### Search over strain along [001] under uniaxial stress for a target mean nearest-neighbour distance of MgIn (P4/mmm)

I wanted to find the strain along [001] under uniaxial stress at which MgIn (P4/mmm) had a mean nearest-neighbour distance of 3.149 Å, to within 0.001 Å, and ran PET-OMat-S calculations in UPET to find it. The calculations could only be run at -1.5, -1, -0.5 and 0 %.

The first run, at 0 %, gave 3.161 Å. Since stretching a crystal usually moves its atoms apart and the current value was too high, the next run went to -1 %. That run gave 3.153 Å. A linear estimate from the previous two points gave about -1.50 %. I ran the nearest available setting, -1.5 %, which gave 3.149 Å. With that run inside the tolerance, the search was complete after three runs.